Finding a crystal with a given substitution energy among nitrogen-doped crystals

Take 9 nitrogen-doped crystals. We look for a substitution energy of 3.201 eV, with a tolerance of 0.200 eV. We calculate one crystal after another with PET-OMat-S in UPET.

From earlier calculations, we already know the change in volume per atom of each candidate. Here they are.

```
candidate    crystal structure                     defect  change in volume (%)
MgZnCd2S2O2               Amm2  N-doped, cell of 32 atoms                 −2.91
Zr5Sn2C3                  R-3m  N-doped, cell of 30 atoms                 −0.52
NbAlWC                   P-6m2  N-doped, cell of 32 atoms                 −0.21
MgCdSeS                   Pmm2  N-doped, cell of 32 atoms                 −2.74
Si4GeSnC4                 P3m1  N-doped, cell of 30 atoms                 −0.04
V5S4                      I4/m  N-doped, cell of 27 atoms                 −1.90
Ti5S8                     C2/m  N-doped, cell of 26 atoms                 −2.59
Si3GeC2                 Cmc2_1  N-doped, cell of 24 atoms                  0.21
NbSi2C3                   P3m1  N-doped, cell of 24 atoms                 −1.01
```

For nitrogen-doped crystals, a larger change in volume per atom mostly goes with a lower substitution energy. That is what earlier results show. So it guides which candidate we pick.

1. First up is N-doped NbSi2C3, which gives −1.675 eV.
2. We fell short. So we pick N-doped MgZnCd2S2O2, which has a smaller change in volume per atom of −2.91 %. The result is 3.209 eV.

This meets 3.201 eV within the tolerance. So the search has found its crystal.